The goal is a volume per atom of 12.419 Å³ for FeCo2Ni5 (Pm), give or take 0.200 Å³. The question is what share of Ni replaced by Pd gets there. We use MACE-MPA-0 calculations in MACE to find out. Runs were possible at a fixed set of settings only. These were 0, 40, 60, 80 and 100 %.

The first run is at 0 %. It gives 11.073 Å³. The search began at an extreme setting. The result came out too low. Only settings on one side can raise it, so 60 % is next. The new value is 12.995 Å³.

A linear estimate puts the target at roughly 42 %. We try 40 %, the nearest setting, and get 12.420 Å³. That meets the target of 12.419 Å³, so the search is over.

Below is a list of every run, from first to last.

| share replaced (%) | volume per atom (Å³) |
|---|---|
| 0 | 11.073 |
| 60 | 12.995 |
| 40 | 12.420 |